This search asks which of 9 crystals of space group R3m that contain tin has a band gap of 0.53 eV, within 0.10 eV. We calculate the band gap with MS2 in GPAW, one candidate at a time. We take the crystal structures from relaxations carried out with PBEsol.

Below, we list the mean atomic mass that is already known for each candidate.

```
candidate	mean atomic mass (u)
Si2GeSn	61.9
Hf2NiPtSn2	141.4
Hf2GeSn	137.1
TiGeSn2O8	40.5
Ti2GeSnO8	34.6
SnPbAs2	118.9
ZrGe2SnO6	45.1
GeSnTeS	87.8
GeSn3O8	46.4
```

Among crystals of space group R3m that contain tin, a higher mean atomic mass mostly goes with a smaller band gap, according to earlier results. The search uses this to pick candidates.

For GeSn3O8, the first candidate, the calculation yields 2.03 eV. Too high, so we choose GeSnTeS, whose mean atomic mass is higher at 87.8 u. Its result is 0.19 eV. Too low, so we choose Si2GeSn, whose mean atomic mass is lower at 61.9 u. Its result is 0.47 eV. This crystal reaches the target of 0.53 eV within the tolerance, and the search stops.